**A search for a set Young's modulus across crystals that contain gallium**

Among 11 crystals that contain gallium, we look for one whose Young's modulus equals 60.30 GPa within 2.00 GPa. UPET calculates the Young's modulus at the PET-MAD-S 1.6 level for one candidate at a time.

For each candidate, the volume per atom is known from earlier calculations and appears in the following table.

| candidate | structure | volume per atom (Å³) |
|---|---|---|
| GaIn3Sb3P | Amm2 | 30.956 |
| Al4Ga4Sb7As | R3m | 28.357 |
| Ga2InAs3 | I-4m2 | 24.639 |
| GaIn5As3P3 | Cm | 26.112 |
| GaHgO2 | P6_3/mmc | 12.969 |
| AlGa2AsP2 | P3m1 | 21.169 |
| AlGaIn2SbAs3 | Amm2 | 27.044 |
| AlGa4InAs6 | C222 | 23.710 |
| Ga2Cu2TeS3 | C2 | 20.586 |
| Ga3InAs4 | P-43m | 24.209 |
| Ga5SbAs6 | P31m | 24.726 |

For crystals that contain gallium, earlier results link a larger volume per atom to a lower Young's modulus in most cases, and the search follows this trend. Starting with AlGa2AsP2, we obtain 112.79 GPa. The result exceeds the target. We move to a larger volume per atom and take GaIn3Sb3P (30.956 Å³), which yields 60.91 GPa. This crystal satisfies the target of 60.30 GPa within the tolerance, and the search closes after two runs.